A worked example: biaxial strain in the (111) plane and the density of AlNi (CsCl type)

Here we search for one setting. What biaxial strain in the (111) plane brings the density of AlNi (CsCl type) to 5.989 g/cm³? We accept any result within 0.010 g/cm³. The runs use UPET with PET-MAD-S 1.6. Our choice is limited to -1.5, -0.75, 0, +0.75 and +1.5 %. Any other setting is outside what we can compute.

First try: +1.5 %. This gives 5.913 g/cm³.

Physics tells us that stretching a crystal usually lowers its density. The value is too low, so we step to +0.75 %. The result is 5.988 g/cm³.

This is close enough to the target of 5.989 g/cm³. We stop here.